Which of 15 crystals of three elements has a cohesive energy of 2.2 eV/atom, within 0.1 eV/atom? The cohesive energy is calculated with PBEsol in the unnamed code, one candidate at a time. Each candidate's mean atomic mass is known beforehand and shown in the table below.

| candidate | mean atomic mass (u) |
|---|---|
| ZnSnP2 (I-42d) | 61.5 |
| MoSeS (P-3m1) | 69.0 |
| WSeS (P-3m1) | 98.3 |
| TiSeS (P3m1) | 53.0 |
| ScOF (P2_1/c) | 26.7 |
| ScOF (P4/nmm) | 26.7 |
| Ba2TiO4 (P4/mmm) | 55.2 |
| Sc3InN (Pm-3m) | 52.7 |
| InGaP2 (R3m) | 61.6 |
| CsHgBr3 (cubic perovskite) | 114.6 |
| ZrSiS (P4/nmm) | 50.5 |
| ZrGeTe (P4/nmm) | 97.2 |
| GeSb2Te4 (R-3m) | 118.1 |
| CdSiAs2 (I-42d) | 72.6 |
| CsGeBr3 (Pm-3m) | 89.1 |

The choice is guided by earlier results for crystals of three elements: those with a higher mean atomic mass mostly have a lower cohesive energy.

ZrGeTe is the first candidate. Its cohesive energy is 5.5 eV/atom.

CsHgBr3 follows, as its mean atomic mass of 114.6 u is higher and the last result was too high. The result is 2.2 eV/atom.

This matches the target of 2.2 eV/atom within the tolerance, and after two runs the crystal sought has been found.